For SiS2 (I-42d), the band gap depends on pressure. Which value gives 3.50 eV, within 0.02 eV? r2SCAN calculations in the unnamed code decide. The choice of settings is fixed. Calculations can be done at -2, -1, 0, 0.3, 0.7, 1.5, 3, 5, 7.5 and 10 GPa, and at no other values.

First try: 0 GPa. This gives 3.54 eV. Above target. To learn which way to move, a second run is made at -1 GPa. It gives 3.70 eV. By a straight line through the last two points, the target lies at about 0.25 GPa. The run at 0.3 GPa, the nearest setting, gives 3.49 eV. That is close enough to 3.50 eV. The search stops after three runs.